Which biaxial strain in the (100) plane brings the density of Ti3NbO8 (C2/m) to 4.64 g/cm³, within 0.01 g/cm³? PET-MAD-S 1.6 calculations in UPET give the answer. Runs are possible only at -2.4, -1.2, 0, +1.2 and +2.4 %.

Starting at 0 % gives 4.68 g/cm³. Stretching a crystal usually lowers its density. With the current value too high, the next setting is +2.4 %, which yields 4.61 g/cm³.

A straight line through the last two runs reaches the target at about +1.4 %. The nearest available setting, +1.2 %, gives 4.65 g/cm³. The target, 4.64 g/cm³, is reached within tolerance, so the search ends here after three runs.